This search looks for the share of Sn replaced by In that brings the density of states near the Fermi level of SiGe3Sn2 (P3m1) to 0.087 states/eV per atom within 0.005 states/eV per atom. All runs use PBEsol in the unnamed code. Runs are possible at 0, 5.56, 12.5 and 25 % only, so the answer has to be one of these settings.

With the setting at 5.56 %, the first result is 0.111 states/eV per atom. This is too high, and one run does not show which way to go, so a second run is made at 0 %. It gives 0.088 states/eV per atom. Here the target of 0.087 states/eV per atom is met within the tolerance, after two runs in total.